# Tuning the mean nearest-neighbour distance of GaIn3P4 (P-43m) by biaxial strain in the (111) plane

The aim was to find the biaxial strain in the (111) plane at which the mean nearest-neighbour distance of GaIn3P4 (P-43m) came to 2.489 Å, within 0.002 Å. The runs used SevenNet-l3i5 in SevenNet 0.13.0. Only a fixed set of settings was available for the simulations: -2.4, -1.2, 0, +1.2 and +2.4 %.

A first calculation at 0 % yielded 2.478 Å. With the current value too low, the search drew on a basic fact: stretching a crystal usually moves its atoms apart. Following it, the next run was made at +1.2 % and gave 2.484 Å. A linear estimate from the last two runs put the target near +2.2 %, so the run was made at +2.4 %, the closest setting available. It gave 2.489 Å. This result fell within the tolerance, so no further runs were needed. In all, the search took three runs.